A series of PBEsol calculations in the unnamed plane-wave code was undertaken to establish the pressure at which the product of resistivity and mean free path of LaH2 (fluorite) lies within 0.1 ×10⁻¹⁶ Ω m² of 15.3 ×10⁻¹⁶ Ω m². Only the settings 0, 2.5, 5 and 10 GPa are open to calculation in the present work.

The initial run was made at 0 GPa and produced 16.8 ×10⁻¹⁶ Ω m².

The first run used the setting at one end of the range, and its value came out too high. That leaves only the settings on one side, so 5 GPa is tried next. It gives 16.0 ×10⁻¹⁶ Ω m².

A linear estimate from the last two results places the target at about 9.4 GPa. The run was made at 10 GPa, the closest setting available, and yielded 15.2 ×10⁻¹⁶ Ω m².

The result is within the tolerance, so no further runs are required.